Calculations with LDA in VASP 6.6.1 are used to determine the strain along [1-100] under uniaxial stress at which the maximum zone-centre phonon frequency without LO shift of SrAgAs (P6_3/mmc) equals 197.8 cm⁻¹, within a tolerance of 0.8 cm⁻¹. Only the settings -2.4, -1.2, 0 and +1.2 % can be used in the calculations.

The run at 0 % serves as a starting point and gives 192.1 cm⁻¹. This is too low. Since a single run does not show in which direction to proceed, a second run is made at -2.4 %. It gives 204.6 cm⁻¹. The last two runs suggest, by a linear estimate, a setting of about -1.1 %. The closest one available is -1.2 %, and it yields 198.0 cm⁻¹. The result falls within the tolerance, and the search stops after three runs.

All of the runs discussed so far are collected in the following table, in the order of execution.

| strain (%) | max. phonon at Γ, no LO shift (cm⁻¹) |
|---|---|
| 0 | 192.1 |
| -2.4 | 204.6 |
| -1.2 | 198.0 |